I ask at which biaxial strain in the (001) plane the density of CoNi2Si6 (Immm) reaches 4.810 g/cm³, within 0.010 g/cm³, and answer this with PBEsol calculations in VASP 6.6.1. For this question I was limited to -1.5, 0, +1.5 and +3 %.

I start at 0 % and obtain 5.005 g/cm³. At this point my result was too high. It is known that stretching a crystal usually lowers its density, so the next setting I chose was +1.5 %, and it yielded 4.907 g/cm³.

From a linear estimate based on the last two runs, I expect the target near +3.0 %. I run the closest available setting, +3 %, and obtain 4.814 g/cm³. The result agrees with 4.810 g/cm³ within the tolerance, which concluded the search. In total I made three runs.